## Picking one of the crystals that contain sulfur by its effective electron mass

We have 14 crystals that contain sulfur. We want one with an effective electron mass of 0.09 mₑ, give or take 0.02 mₑ. Each candidate is calculated in turn with LDA in Elk 10.4.9. The atomic positions and cells had already been relaxed with PBE+D3(BJ).

For each candidate, earlier calculations provide the minimum direct gap. These values are collected below.

| candidate | structure | minimum direct gap (eV) |
|---|---|---|
| HfSnS4 | P-3m1 | 1.44 |
| PtSnS4 | P-3m1 | 1.20 |
| HfS2 | CdI2 type | 1.63 |
| GaInS2 | R3m | 0.70 |
| Al4Se3S | P3m1 | 2.01 |
| HfSn3Se6S2 | P3m1 | 0.76 |
| WMoTeS3 | P3m1 | 1.24 |
| In2SeS | P6_3mc | 0.35 |
| MoS2 | P6_3/mmc | 1.70 |
| GaInS2 | P6_3mc | 0.75 |
| SnS2 | CdI2 type | 1.46 |
| Al2SeS | P-6m2 | 2.18 |
| MoSeS | P-6m2 | 0.91 |
| WSeS | P6_3mc | 1.70 |

Earlier results on crystals that contain sulfur help here. Where the minimum direct gap is larger, the effective electron mass is mostly larger. The next candidate is chosen on this basis.

Starting with MoS2, we obtain 0.55 mₑ. We are above the target. We pick a crystal with a smaller minimum direct gap. That is GaInS2 (R3m), with 0.70 eV, and it gives 0.13 mₑ. Above the target, so we move to a smaller minimum direct gap. In2SeS (0.35 eV) yields 0.08 mₑ. This crystal is the one sought. The search took three runs.